**Tuning the ionisation energy of Na3SbSe4 (I-43m) by thickness of a film with (001) faces**

Goal: find the thickness of a film with (001) faces at which the ionisation energy of Na3SbSe4 (I-43m) reaches 5.621 eV, within 0.010 eV. Calculated with PBEsol in GPAW. The available settings are 7.4, 11.1, 14.8 and 18.5 Å. Nothing in between can be run.

Started at 7.4 Å. Result: 5.948 eV. The first run used the setting at one end of the range. Its value was too high. Only settings on one side are left, so 14.8 Å is next. It gives 5.649 eV. Closer, still short. Further to 18.5 Å. Result: 5.625 eV. The result is within the tolerance. The search is finished after three runs.